Locating the biaxial strain in the (001) plane at which GaN (zinc blende) attains a target minimum direct gap

Calculations with GLLB-SC (GPAW 26.7.0) are used to find the biaxial strain in the (001) plane that brings the minimum direct gap of GaN (zinc blende) to 2.88 eV, within 0.02 eV. All structures had been relaxed with PBEsol prior to these calculations. Calculations are available only at the following settings: 0, +0.8, +1.6 and +2.4 %.

The first run, at 0 %, gives 3.01 eV. With the first result, obtained at the end of the range, exceeding the target, the remaining candidates all lie on one side. +0.8 % follows and yields 2.87 eV. With this result inside the tolerance, the search concludes after two runs.